Among 10 crystals that contain aluminium, we seek one with an effective electron mass of 0.40 mₑ within 0.02 mₑ. The effective electron mass is calculated for one candidate at a time with PBE in CP2K 2026.2. Prior to these calculations, all structures had been relaxed using r2SCAN.

For each candidate, the minimum direct gap has been determined in earlier calculations. These values are collected below.

| candidate | minimum direct gap (eV) |
|---|---|
| NaAlSiO4 (P6_3) | 4.273 |
| Al6As5P (Pm) | 1.512 |
| SrZrAl2O6 (I-42m) | 2.873 |
| Mg3Zn3Al4N8 (C2) | 2.213 |
| Al2GaSb3 (Imm2) | 0.904 |
| Al2AsP (P3m1) | 1.901 |
| Sc2Al2InN5 (Immm) | 1.570 |
| AlGaBN3 (P3m1) | 3.399 |
| Al2GaInSe6 (Cm) | 1.346 |
| CsAlSiO4 (P6_3) | 4.875 |

Among crystals that contain aluminium, previous calculations indicate that a larger minimum direct gap generally accompanies a larger effective electron mass, and the selection is made accordingly. The search starts with CsAlSiO4, which gives 0.44 mₑ. The value lies above the target. The next candidate, NaAlSiO4, has a smaller minimum direct gap of 4.273 eV and gives 0.51 mₑ. Contrary to the rule of thumb, NaAlSiO4 moved the result away from the target. Evidently the minimum direct gap does not account for everything, and the search goes on. With the result too high, AlGaBN3 is selected for its smaller minimum direct gap (3.399 eV). Its calculated value is 0.41 mₑ. Accordingly, this is the crystal in question, and the search ends here.